Calculations with PET-OMat-S+D3(BJ) in UPET search 14 crystals of space group P2_1 for a density of 7.670 g/cm³, within 0.100 g/cm³. One candidate is calculated at a time. The mean atomic mass of each candidate is already known. It is listed below.

| candidate | mean atomic mass (u) |
|---|---|
| AlInAsN3 | 43.1 |
| AlInBN3 | 32.4 |
| CoIrSi2 | 76.8 |
| ZrHfO4 | 55.6 |
| HfVO4 | 48.9 |
| ScGaInN3 | 45.3 |
| ScAlInN3 | 38.1 |
| NiRuSi2 | 54.0 |
| AlGaInN3 | 42.3 |
| YTaO4 | 55.6 |
| Co2SbAsS2 | 63.1 |
| TiGeO4 | 30.7 |
| CrI2 | 101.9 |
| YAlInN3 | 45.5 |

For crystals of space group P2_1, earlier results link a higher mean atomic mass with a higher density in most cases. The choice of the next candidate followed this rule.

CoIrSi2 is calculated first. Its density comes out as 10.685 g/cm³. The result is too high. The next crystal, YAlInN3, has a lower mean atomic mass of 45.5 u. It yields 5.305 g/cm³. This falls short of the target. Co2SbAsS2 is chosen next, since its mean atomic mass of 63.1 u is higher. The result is 6.977 g/cm³. Of the values computed in three runs, the one for Co2SbAsS2 (6.977 g/cm³) came closest. By those results and the search rule, the wanted crystal should have a mean atomic mass between 63.1 u and 76.8 u. No untried candidate falls there, so the search ends without a result.